Target for this search: a minimum direct gap of 15.5 eV for CF4 (C2/c), within 0.1 eV, set by choosing the pressure. The runs are done with CAM-B3LYP in the unnamed plane-wave code. Relaxation of the structures had been done with HSE06+D3 before this step. For now, the runs are limited to the settings 0, 2, 4, 6 and 8 GPa.

A first run at 4 GPa comes out at 15.9 eV. Next comes 0 GPa, because the value is too high and one run alone does not tell which way to go. This gives 15.0 eV. From the last two runs, a straight line puts the target at about 2.2 GPa. Closest to that is 2 GPa, with a result of 15.5 eV. Being within the tolerance, this result concludes the search.